Using PBEsol in GPAW, the strain along the line at right angles to a shortest lattice vector under uniaxial stress was adjusted from run to run to bring the mean nearest-neighbour distance of GaIn3Te2Se2 (single layer) to 2.640 Å, within 0.001 Å. The available settings are limited to -2, -1, 0, +1 and +2 %.

A first calculation at 0 % returns 2.632 Å. The current value is too low, and stretching a crystal usually moves its atoms apart. The search therefore continued with +1 %, which produced 2.636 Å. A straight line through the last two runs reaches the target at about +2.0 %. The nearest available setting is +2 %, which gives 2.640 Å. As this is close enough to the target of 2.640 Å, no further runs were needed.